For MgGa2GeN4 (I-4), the biaxial strain in the (110) plane is to be found at which the band gap comes to 1.71 eV, with a tolerance of 0.03 eV. The runs are done with PBEsol in VASP 6.6.1. Runs may be carried out at -1.5, 0, +1.5 and +3 %, and at no other settings.

The first run is made at 0 %, and 1.96 eV is obtained.

This lies above the target. To see which way to go, a second run is made at +1.5 %, which gives 1.70 eV. With this, the target of 1.71 eV is met within the tolerance, and the search is ended.